Using SIESTA with PBE, we locate the share of Bi replaced by Sb at which NiBi (NiAs type) reaches a lattice parameter c of 5.14 Å to within 0.01 Å. The available settings are limited to 0, 16.7, 50, 83.3 and 100 %.

The first run, at 50 %, gives 5.21 Å. This is too high, and a single run does not show which way to go, so we add a run at 0 %. It gives 5.23 Å. The last step went the wrong way, so we move to 83.3 %, on the other side. This gives 5.16 Å. A further step in the same direction, to 100 %, gives 5.14 Å. The result meets the target of 5.14 Å within the tolerance, so the search stops after four runs.

The table that follows gives each run described above, in chronological order.

```
share replaced (%),c (Å)
50,5.21
0,5.23
83.3,5.16
100,5.14
```